**Control of the maximum atomic spin moment of TiVO4 (Cmmm) by way of the share of O replaced by Cl**

This search looks for the share of O replaced by Cl at which the maximum atomic spin moment of TiVO4 (Cmmm) equals 1.56 μB, with a tolerance of 0.03 μB. The calculations are done with PBEsol in VASP 6.6.1. The accessible settings are limited to 0, 6.25, 12.5 and 25 %.

The first run, at 6.25 %, gives 1.31 μB. A second point is needed, as the first is too low and says nothing about the trend. At 12.5 % the value is 1.54 μB. With the target at 1.56 μB, the result falls within the tolerance. The search therefore stops.